LiCl (rock salt): control of the minimum direct gap by variation of the pressure

Calculations with PBEsol, performed in GPAW 26.7.0, are used to find the pressure that brings the minimum direct gap of LiCl (rock salt) to 6.946 eV within 0.020 eV. Runs can be carried out at 0, 2, 4 and 6 GPa and at no other settings.

At 0 GPa, a value of 6.336 eV is obtained.

Since the value at the extreme setting used first was too low, the search was continued on the only remaining side, with 2 GPa. A value of 6.638 eV was obtained.

A straight line through the last two results reaches the target at about 4.0 GPa. The nearest available setting, 4 GPa, gives 6.908 eV.

The target has not yet been reached in the direction taken, and the search is continued at 6 GPa, where 7.013 eV is obtained.

Neither 4 GPa nor 6 GPa gives a result within the tolerance of the target, although these neighbouring settings bracket 6.946 eV. The closest result is that of 4 GPa, 6.908 eV. By linear interpolation, the target would be reached at about 4.7 GPa.